## Choosing the biaxial strain in the (0001) plane for a set elastic constant C44 in MgZnO2 (P3m1)

Wanted is the biaxial strain in the (0001) plane at which the elastic constant C44 of MgZnO2 (P3m1) comes to 47 GPa, give or take 1 GPa. The answer comes from calculations with PBEsol in Quantum ESPRESSO. Results can be obtained at -2, -1, 0, +1 and +2 % only.

The first run is at 0 % and gives 43 GPa. The result lies below the target. The direction is not yet known from a single run. A second run at -1 % gives 39 GPa. Joined by a straight line, the last two runs reach the target at about +1.0 %. So the next run is at +1 %, the nearest setting available. It gives 46 GPa. The result is close enough to the target. No further runs are needed.